Question for this entry: which of the 13 crystals of four elements reaches a Debye temperature of 592 K (within 10 K)? Each candidate gets its own MACE-MPA-0 calculation in MACE.

Earlier calculations give the following mean nearest-neighbour distances for the candidates:

```json
[
  {"candidate": "GaIn5As5P", "structure": "P3m1", "mean nearest-neighbour distance (Å)": 2.62},
  {"candidate": "Na4Mg2Se3S", "structure": "Fmm2", "mean nearest-neighbour distance (Å)": 2.71},
  {"candidate": "SrLi3AuSb2", "structure": "R3m", "mean nearest-neighbour distance (Å)": 2.84},
  {"candidate": "BaTiAl2O6", "structure": "P4/mmm", "mean nearest-neighbour distance (Å)": 2.00},
  {"candidate": "GaIn3BiAs3", "structure": "Amm2", "mean nearest-neighbour distance (Å)": 2.68},
  {"candidate": "ScTaZnRe", "structure": "F-43m", "mean nearest-neighbour distance (Å)": 2.77},
  {"candidate": "Li2BiSbS4", "structure": "P4/mmm", "mean nearest-neighbour distance (Å)": 2.67},
  {"candidate": "ZnCd3SeS3", "structure": "Amm2", "mean nearest-neighbour distance (Å)": 2.48},
  {"candidate": "TiSiPb2O6", "structure": "Fm-3m", "mean nearest-neighbour distance (Å)": 2.05},
  {"candidate": "AlNiRuMo", "structure": "P4mm", "mean nearest-neighbour distance (Å)": 2.56},
  {"candidate": "TaAlCoCu", "structure": "P4mm", "mean nearest-neighbour distance (Å)": 2.52},
  {"candidate": "PdPt3BiSb7", "structure": "R3", "mean nearest-neighbour distance (Å)": 2.72},
  {"candidate": "CoNiRuSi6", "structure": "I4mm", "mean nearest-neighbour distance (Å)": 2.35}
]
```

For crystals of four elements, earlier results suggest that when the mean nearest-neighbour distance is larger, the Debye temperature is mostly lower. That guides my next pick.

Candidate 1 is TaAlCoCu. Result: 390 K. Too low. I moved to BaTiAl2O6, whose mean nearest-neighbour distance is smaller (2.00 Å), and got 595 K. This is within tolerance, so the search ends here after two runs.